Tuning Si3GeO8 (Cmmm) to a wanted minimum direct gap by varying the biaxial strain in the (001) plane

To find the biaxial strain in the (001) plane that brings the minimum direct gap of Si3GeO8 (Cmmm) to 3.78 eV (within 0.03 eV), I ran a series of PBE+D3 calculations with Quantum ESPRESSO 7.5. Before these calculations, the structures had been relaxed with a different method, PBEsol. For this one, runs can be done at -1.5, 0, +1.5 and +3 % and nowhere in between.

I started at 0 %, which gives 3.94 eV.

Too high, but a single run doesn't show the trend. A second run at +1.5 % gives 3.77 eV. That is within the tolerance, so the search stops here.